Our search covers 9 crystals that contain potassium. The target is a formation energy of −2.017 eV/atom with a tolerance of 0.020 eV/atom. Each step is one calculation with SevenNet-0 in SevenNet. We start from values found in earlier calculations. The following table gives the mean nearest-neighbour distance for each candidate.

```
candidate          structure  mean nearest-neighbour distance (Å)
K2TaNbO6                Pmm2                               2.1150
KCdF3       cubic perovskite                               2.4228
KLiTaNbO6                 R3                               2.0107
K2Au2I3Cl3              Fmm2                               2.6430
KLiNb2O6                 R32                               2.1061
K2AgF4                  Cmmm                               2.3215
K3Nb2BiO9               P4mm                               2.2041
KNb2CuO6                 R32                               2.0842
CsKGaAgF6              F-43m                               2.2313
```

In earlier results for crystals that contain potassium, crystals with a larger mean nearest-neighbour distance mostly show a higher formation energy. The choice of candidate follows this trend.

The search opens with K2Au2I3Cl3, whose formation energy turns out to be −0.933 eV/atom. We are above the target, so the next crystal should have a smaller mean nearest-neighbour distance. K3Nb2BiO9 fits, with 2.2041 Å, and gives −2.009 eV/atom. This is within the tolerance of the target, so this crystal is the one we were looking for.